The task is to find, among 12 crystals that contain tellurium, a crystal whose effective electron mass is 1.19 mₑ within 0.04 mₑ. Calculations with PBE in CP2K treat one candidate after another. All structures were taken after a relaxation with PBEsol. For each candidate, the band gap is already known from previous calculations:

| candidate | structure | band gap (eV) |
|---|---|---|
| Sr2TeO5 | C2/c | 2.482 |
| CdTe | P6_3mc | 0.754 |
| ZnCdTeSe | P3m1 | 0.773 |
| K2TeO3 | P-3 | 3.447 |
| Cd5TeSe4 | I-4m2 | 0.466 |
| Ba2WTeO8 | I-4 | 3.266 |
| ZnCd6Te6S | Cm | 0.677 |
| BaTeO4 | I4_1/a | 2.796 |
| Zn2TeSe | Pmn2_1 | 0.852 |
| WTeO6 | P2_1 | 0.414 |
| MgZnCd2Te4 | P222_1 | 1.274 |
| MgCd2Te2Se | P3m1 | 0.638 |

The choice of candidate follows a pattern seen earlier for crystals that contain tellurium. Where the band gap is larger, the effective electron mass is mostly larger as well.

The calculation for Sr2TeO5, the first candidate, gives 0.46 mₑ.

The result is below the target. We turn to K2TeO3, whose band gap is larger at 3.447 eV, and obtain 1.17 mₑ.

This result lies within the tolerance, which identifies the crystal being searched for.